**Tuning the density of PtTe (R-3m) by biaxial strain in the (0001) plane**

Search over biaxial strain in the (0001) plane for PtTe (R-3m). Goal: density = 11.520 g/cm³ within 0.006 g/cm³. Runs: vdW-DF-cx, SIESTA 5.4.2. Runs are available only at 0, +0.5, +1 and +1.5 %.

At 0 %: 11.640 g/cm³. Value so far is too high. Since stretching a crystal usually lowers its density, the next setting is +0.5 %, which gives 11.598 g/cm³. Estimate by straight line: +1.43 %. Next run at +1.5 %: 11.521 g/cm³. The result is close enough to 11.520 g/cm³. Search ends.